**Finding a crystal with a chosen effective hole mass among crystals that contain selenium**

There are 9 crystals that contain selenium to choose from. We look for one with an effective hole mass of 0.634 mₑ, within 0.030 mₑ. The effective hole mass is calculated with r2SCAN in VASP 6.6.1, one candidate at a time. Previous calculations provide the band gap for all candidates. They are listed in the following table.

| candidate | structure | band gap (eV) |
|---|---|---|
| Mg3CdSe2S2 | Cm | 2.8 |
| ZnCd3Te3Se | R3m | 0.9 |
| AlCdCuHgSe4 | I-4 | 0.4 |
| La2Se2S | P-3m1 | 2.2 |
| Cd3SeS2 | P3m1 | 1.2 |
| RbKSe3 | Cmc2_1 | 1.0 |
| Cd6Te4SeS | C222 | 1.0 |
| Tl3SeO4F | I4/mcm | 3.3 |
| Cd5HgSe2S4 | P3m1 | 0.8 |

For crystals that contain selenium, earlier results link two properties. A larger band gap mostly comes with a larger effective hole mass. We pick candidates with this in mind.

First comes La2Se2S. The calculated effective hole mass is 0.428 mₑ. Too low. We move to a larger band gap and choose Mg3CdSe2S2 (2.8 eV). The result is 0.630 mₑ. The value agrees with 0.634 mₑ within the tolerance. So this crystal is the one we wanted.